# Selecting from crystals of space group P6_3/mmc that contain carbon by shear modulus

Our task is to find, among 8 crystals of space group P6_3/mmc that contain carbon, a crystal whose shear modulus is 100 GPa, within 2 GPa. Each candidate is calculated in turn with SevenNet-0, using SevenNet 0.13.0.

Earlier calculations give the following values of mean nearest-neighbour distance for the candidates.

| candidate | mean nearest-neighbour distance (Å) |
|---|---|
| Zr2GaC | 2.4829 |
| Zr2TlC | 2.5428 |
| Nb3Al3C5 | 2.0834 |
| Zr2TiC | 2.4922 |
| Zr2TaC | 2.4886 |
| Zr2AlC | 2.4948 |
| Zr2InC | 2.5318 |
| Zr2SeC | 2.4692 |

We let earlier results for crystals of space group P6_3/mmc that contain carbon guide the choice. In those, a larger mean nearest-neighbour distance mostly came with a lower shear modulus. The search opens with Zr2AlC. Its shear modulus is 45 GPa. Since we are below the target, we choose a crystal with a smaller mean nearest-neighbour distance. Zr2SeC, at 2.4692 Å, gives 69 GPa. We fall short of the target, so the next candidate is Nb3Al3C5, with a smaller mean nearest-neighbour distance of 2.0834 Å. Its result is 100 GPa. This crystal meets the requirement, which completes the search.